Target: an electron affinity of 1.128 eV, with a tolerance of 0.200 eV, from a pool of 12 single layers. We calculate candidates one by one with r2SCAN+D4 in VASP. The atoms sit where a prior r2SCAN+D3(BJ) relaxation put them.

Here is the band gap of each candidate, as found in earlier calculations.

\begin{tabular}{lr}
\hline
candidate & band gap (eV) \\
\hline
MgCdH4O4 & 3.21 \\
TeSeO6 & 3.22 \\
GaSe & 2.57 \\
LiHO & 4.72 \\
BiSbTe2Se & 0.95 \\
BiSbTeSe2 & 1.14 \\
In2S3 & 1.46 \\
AgNO2 & 1.37 \\
Cd3Br4Cl2 & 4.12 \\
HgI2 & 2.24 \\
Bi2TeSe2 & 1.48 \\
AlClO & 6.96 \\
\hline
\end{tabular}

In earlier results for single layers, the electron affinity was mostly smaller where the band gap was larger. This tells us which candidate to try next.

The first calculation, for Cd3Br4Cl2, gives an electron affinity of 3.625 eV.

Since that is too high, we choose AlClO, with a larger band gap of 6.96 eV, and obtain 1.260 eV.

The search ends with AlClO at 1.260 eV, after two runs.